At which biaxial strain in the (001) plane does the volume per atom of SiGe (Imm2) come to 23.4 Å³, within 0.1 Å³? We answer this with GFN1-xTB calculations in tblite 0.8.0. Only the settings -2, -1, 0, +1 and +2 % are available for runs.

The first run, at −1 %, gives 22.8 Å³. So far the result is too low, and stretching a crystal usually gives it more volume. The search therefore moves to 0 %, giving 23.1 Å³. A straight line through the last two results meets the target at about +1.0 %, so we run at the nearest available setting, +1 %, and get 23.4 Å³. The target, 23.4 Å³, is met within tolerance. Search complete.